The aim here is to find the biaxial strain in the (100) plane at which the density of AlGaO3 (Cm) reaches 4.612 g/cm³ within 0.008 g/cm³, using SevenNet-l3i5 calculations in SevenNet. Runs are available at -2, -1, 0, +1 and +2 % and at no other settings, which means the setting in question can only be one of these.

A first calculation at +2 % yields 4.589 g/cm³. It is known that stretching a crystal usually lowers its density. With the current value too low, this pointed the search toward +1 %, and the run there gave 4.628 g/cm³. No available setting met the tolerance. The target 4.612 g/cm³ lies between the results for +1 % and +2 %, which are neighbours among the settings, but neither came close enough. The nearer of the two is +1 %, at 4.628 g/cm³, and a straight line between the two results reaches the target at about +1.4 %.